### Which biaxial strain in the (110) plane gives the wanted Fermi velocity for VMoC2 (P4/mmm)

The Fermi velocity of VMoC2 (P4/mmm) should come to 5.06 ×10⁵ m/s, within 0.01 ×10⁵ m/s. The question is which biaxial strain in the (110) plane achieves this. Runs with PBE in ABINIT are used to find out. Settings are fixed in advance. They are 0, +0.75, +1.5 and +2.25 %, and runs are possible at these only.

The search starts at 0 %. The result is 5.25 ×10⁵ m/s.

Run one sat at the edge of the available settings. It came out too high. The remaining candidates all lie on one side. Next is +1.5 %. Its value is 5.06 ×10⁵ m/s. This lies within the tolerance. The search took two runs.